## Share of Sr replaced by Ba and the maximum zone-centre vibration frequency of SrHg (CsCl type)

At which share of Sr replaced by Ba does the maximum zone-centre vibration frequency of SrHg (CsCl type) reach 92.0 cm⁻¹, within 2.0 cm⁻¹? This is answered by calculations with PET-OMAD-S in UPET. Calculations are available only at the following settings: 0, 33.3, 66.7 and 100 %.

At 0 %, the starting point, the result is 109.5 cm⁻¹.
An extreme setting was used first, and the value it produced is above the target. Because no setting lies further out, the search proceeds inward to 66.7 %, which gives 92.2 cm⁻¹.
This agrees with the target of 92.0 cm⁻¹ to within the tolerance, which ends the search after two runs.